The aim is to determine at which strain along [110] under uniaxial stress the volume per atom of LiYCu4 (F-43m) reaches 14.558 Å³, within 0.005 Å³. This is addressed with calculations at the PBEsol level in VASP. Calculations are available only at -2.25, -1.5, -0.75 and 0 %.

Initially, a run is made at 0 %. It returns 14.582 Å³.

Stretching a crystal usually gives it more volume, as is known. As the value so far is too high, the search continues with −0.75 %, which produces 14.555 Å³.

The result meets the target of 14.558 Å³ within the tolerance, so the search stops after two runs.